I went looking among 14 crystals of three elements for one with a shear modulus of 71.8 GPa (tolerance 3.0 GPa), running UPET with PET-OMat-S on one candidate after another.

From earlier calculations, the volume per atom of each candidate is already known:

```
candidate,volume per atom (Å³)
Hf3RuN2 (Cc),14.20
Si3GeSn2 (Cm),25.72
Mg2ZnAs2 (P-4m2),20.12
Al8Si3C3 (C2/m),15.82
ZrTaSi2 (Pmc2_1),16.41
TiVO3 (cubic perovskite),11.47
Ti3MoN2 (Pc),12.51
Ga3AsP2 (Imm2),21.78
MnNi5Ir6 (P4/mmm),12.74
RbBiTe2 (R-3m),39.95
Zr5HfN8 (R-3m),13.65
Ti2Al5Co (P4/mmm),14.89
Ti3SnC4 (P-43m),14.10
Mg6CuAu (P4/mmm),19.06
```

The choice was guided by earlier results on crystals of three elements: those with a larger volume per atom mostly have a lower shear modulus. First up was Zr5HfN8, at 76.8 GPa. That was too high. I tried Ti2Al5Co next, with a volume per atom of 14.89 Å³, which is larger, and found 71.5 GPa. That makes this the crystal I was after, matching 71.8 GPa closely enough.